Which of 15 crystals that contain tin has an effective hole mass of 1.648 mₑ, within 0.080 mₑ? The effective hole mass is calculated for one candidate at a time. The calculations use revTPSS in VASP. The band gap of every candidate is known from earlier calculations. Here they are.

```
candidate   structure  band gap (eV)
ZrGe2SnO6         R3m           2.35
La2Sn2O7        Fd-3m           2.90
Sn3As4          P-43m           0.57
Mg4SiSnO8        P3m1           2.96
MgCdSnO3         Pmm2           0.56
Li2SnTeO6          R3           2.09
SrCaSn2O6       Fm-3m           1.62
TiGe4SnO12         C2           3.25
SnSiO4           Pmmm           1.66
ZrTiSn2O6        P4mm           1.05
SnPb4Te5       I4/mmm           0.54
TiGe2SnO6      P4/mmm           1.56
ZrSnPb2O6         R3m           2.93
Mg2TiSnO6      P4/mmm           1.05
HfSnPb2O6      P4/mmm           2.44
```

Earlier results for crystals that contain tin show a trend. Those with a larger band gap mostly have a larger effective hole mass. This guides the choice.

1. The search begins with SrCaSn2O6. The effective hole mass is 0.983 mₑ.
2. That is too low. So the next crystal should have a larger band gap. The choice is HfSnPb2O6, with a band gap of 2.44 eV. It gives 1.590 mₑ.

This is the crystal we were looking for.